Screening crystals that contain nitrogen by density

Using SevenNet-0 in SevenNet, I calculated the density for one candidate at a time, to find which of 15 crystals that contain nitrogen reaches 8.3 g/cm³ within 0.3 g/cm³.

Each candidate's mean atomic mass, known in advance, is given below:

```
candidate,structure,mean atomic mass (u)
ZrHfCN,P2_1/m,73.9
ZrHfN2,P-3m1,74.4
La2C2BrN4Cl,P-1,47.3
Y2GaBN4,Pm,39.3
Sc5BN6,P3m1,26.6
TiWN2,P-6m2,64.9
TaNbCN,R3m,75.0
TaWMo2N2,P2_1/m,97.5
HfTi2N3,Immm,52.7
TaNbVN3,Amm2,61.1
Zr2HfNb2N5,Cm,61.7
MgSnN2,P-6m2,42.8
Zn3BN3,P4/mmm,35.6
Ge3P2N2,Pm,44.0
Sc2AlN3,I4/mmm,26.5
```

The search was guided by a trend seen in earlier results for crystals that contain nitrogen, namely that a higher mean atomic mass mostly comes with a higher density.

The first calculation, for Ge3P2N2, gave 4.4 g/cm³. To bring the value up, the next crystal needed a higher mean atomic mass. I took ZrHfCN, with 73.9 u, and the result was 9.9 g/cm³. Joining the last two results by a straight line suggests a mean atomic mass of about 65.2 u. I took TiWN2 (64.9 u), the nearest of those left, and obtained 10.7 g/cm³. The result for TiWN2 moved away from the target, against the rule of thumb, so the mean atomic mass is evidently not all that counts. I continued the search nonetheless. As the value was too high, I moved to La2C2BrN4Cl, whose mean atomic mass of 47.3 u is lower. It gave 4.7 g/cm³. On a straight line through the two latest results, the target corresponds to a mean atomic mass of about 57.9 u. Among the remaining crystals, TaNbVN3 is closest at 61.1 u. It gave 9.7 g/cm³. The result being too high, the next candidate was HfTi2N3, which has a lower mean atomic mass (52.7 u). It gave 8.4 g/cm³. This is the crystal sought. The search took six runs in total.